Choosing the volume per atom to tune the band gap of ZnS (zinc blende)

At which volume per atom does the band gap of ZnS (zinc blende) reach 5.99 eV, within 0.02 eV? Calculations with r2SCAN50 in VASP answer this. We can run at 19.785, 20.121, 20.516 and 20.91 Å³ and at no other setting.

First result: 5.78 eV, at 20.91 Å³.

With the first run at an extreme setting and its value too low, the search can only continue to one side. 20.121 Å³ gives 5.99 eV. That matches 5.99 eV within tolerance, so the search stops here, after two runs.